**Solution: choosing among crystals that contain zirconium by formation energy**

We look among 9 crystals that contain zirconium for one with a formation energy of −0.6106 eV/atom, within 0.1000 eV/atom. Each candidate is calculated separately with PBE in VASP 6.6.1. The table below lists the mean nearest-neighbour distance for each candidate, taken from earlier calculations.

| candidate | mean nearest-neighbour distance (Å) |
|---|---|
| ZrTi2NbO8 (Imm2) | 1.99 |
| YZrFe2Co2 (Imm2) | 2.61 |
| Lu3ZrP4 (Pm-3m) | 2.73 |
| Zr5Bi3Sb (P6_3/mcm) | 2.98 |
| Ba3ZrNb2O9 (P-3m1) | 2.24 |
| Ba3ZrTi2O9 (Amm2) | 2.14 |
| ZrNb3Si4 (Pm) | 2.54 |
| Zr2Nb2MoC5 (R-3m) | 2.26 |
| Zr3Hf3N8 (Imm2) | 2.13 |

Among crystals that contain zirconium, a larger mean nearest-neighbour distance has so far mostly gone with a higher formation energy. This guides the choice of the next candidate.

The first candidate is Zr3Hf3N8, and its formation energy comes out as −1.5960 eV/atom. With the value too low, the next choice is ZrNb3Si4, which has a larger mean nearest-neighbour distance of 2.54 Å and gives −0.6483 eV/atom. After two runs, ZrNb3Si4 gives −0.6483 eV/atom and meets the target, so we stop.